### Reaching a target density in Al2B3PN4 (Cm) by varying the pressure

We want the pressure at which Al2B3PN4 (Cm) has a density of 2.799 g/cm³. A deviation of up to 0.010 g/cm³ is acceptable. The calculations use rev-vdW-DF2 in VASP. Runs are available only at 0, 1.5, 3, 4.5 and 6 GPa.

The starting point is 3 GPa. There the value is 2.701 g/cm³. At this point the value is too low. A known fact helps here: pressure raises the density. It points the search toward 4.5 GPa. The value for 4.5 GPa is 2.751 g/cm³. A linear estimate from the last two runs points to about 5.9 GPa. The closest setting we can use is 6 GPa. The result there is 2.797 g/cm³. That result is close enough to the target of 2.799 g/cm³. The search stops here.